**Finding the strain along [001] under uniaxial stress that gives Sc3Al2GaN6 (Cm) a target transverse strain**

We look for the strain along [001] under uniaxial stress at which Sc3Al2GaN6 (Cm) has a transverse strain of -0.208 %, within 0.040 %, and run SCAN calculations in VASP to find it. The data set contains runs at -1.6, -0.8, +0.8 and +1.6 % only.

The search begins at -1.6 %, which gives 0.349 %.

The current value is too high, and a crystal that is stretched in one direction usually shrinks across it. The search therefore continues with +0.8 %, where it finds -0.187 %.

With this result inside the tolerance, the search is complete.